The workflow varies the pressure for Al2NiCuRu2 (P4mm). It stops when the calculated lattice parameter c is within 0.030 Å of 17.117 Å. All runs use PET-OMAD-S in UPET 0.3.1. Calculations are restricted to the settings 0, 5, 10 and 20 GPa.

The first run is at 0 GPa. It gives 17.165 Å. The current value is too high. It is known that pressure usually shortens the lattice parameters. The search therefore moves to 10 GPa, which gives 16.931 Å. One result at 0 GPa and one at 10 GPa lie on either side of the target. A run at 5 GPa falls between these settings. Its result is 17.040 Å. For 0 GPa and 5 GPa, the two results lie on opposite sides of 17.117 Å. These settings are neighbours, so no setting in between can be tried. Neither result is within the tolerance. The closer one is 17.165 Å, from 0 GPa. Linear interpolation gives an estimate of about 1.9 GPa.